## Screening elemental crystals for a target bulk modulus

Goal: find one of 12 elemental crystals with a bulk modulus of 149 GPa, within 20 GPa. Candidates are calculated one by one with r2SCAN in GPAW. For each candidate, the mean nearest-neighbour distance is known from earlier calculations. The table shows these values.

```
candidate     mean nearest-neighbour distance (Å)
Sn (Pm-3m)                                  3.052
Te (Pm-3m)                                  3.181
Si (diamond)                                2.360
Cu (hcp)                                    2.539
C (Ia-3)                                    1.448
Na (bcc)                                    3.659
Si (Ia-3)                                   2.320
Nb (bcc)                                    2.862
C (P4_32_12)                                1.568
C (P6_3/mmc)                                1.537
Li (fcc)                                    3.102
Au (I4/mmm)                                 2.881
```

Earlier results for elemental crystals show that those with a larger mean nearest-neighbour distance mostly have a lower bulk modulus. This guides the choice.

Candidate 1 is C (Ia-3), with a result of 404 GPa. Too high. We pick a candidate with a larger mean nearest-neighbour distance, Cu (2.539 Å). The result is 161 GPa. This is the one that was looked for. The search stops after two runs.